Controlling the transverse strain of LuAlGa2O6 (R3) with the strain along [0001] under uniaxial stress

To find the strain along [0001] under uniaxial stress at which LuAlGa2O6 (R3) has a transverse strain of -0.36 % (within 0.04 %), I ran PBE calculations in VASP 6.6.1. Runs are restricted to the following settings: -2, -1, +1 and +2 %.

The first run is at +1 % and gives -0.19 %. So far the value is too high. The next setting follows from the fact that a crystal that is stretched in one direction usually shrinks across it, which points to +2 %. Its result is -0.38 %. That meets the target within the tolerance, and the search ends there. An interpolation between the runs puts the exact value of -0.36 % at roughly +1.89 %.